For MgCu3O4 (P-43m), the pressure is varied until the maximum atomic spin moment reaches 0.45 μB, within 0.01 μB. Each value comes from PBE in VASP 6.6.1. The calculations can be run at 0, 4, 8 and 12 GPa and at no other settings.

At 4 GPa, the calculation gives 0.48 μB.
The value is too high. With a single point the direction is unclear, so we try 12 GPa, which gives 0.41 μB.
A straight line through the last two runs reaches the target at about 7.4 GPa. The nearest available setting is 8 GPa, which gives 0.45 μB.
This is within the tolerance, so the search ends.

All runs from this page are collected below in the order they were carried out.

\begin{tabular}{lr}
\hline
pressure (GPa) & max. spin moment of an atom (μB) \\
\hline
4 & 0.48 \\
12 & 0.41 \\
8 & 0.45 \\
\hline
\end{tabular}